At what shear strain between [0001] and [1-100] does the mean nearest-neighbour distance of InAs (wurtzite) reach 2.636 Å, within 0.001 Å? Calculations with r2SCAN in VASP answer this. The choice of settings is fixed. Calculations can be done at 0, +2.25, +4.5 and +6.75 %, and at no other values.

Run one is at +2.25 %. It yields 2.639 Å. That is too high. One run does not show which way to go. So a second run follows at +6.75 %. It gives 2.633 Å.

Next comes a linear estimate. The last two runs point to about +4.5 %. At +4.5 %, the closest setting, the result is 2.636 Å. The result matches 2.636 Å within the tolerance. We stop here.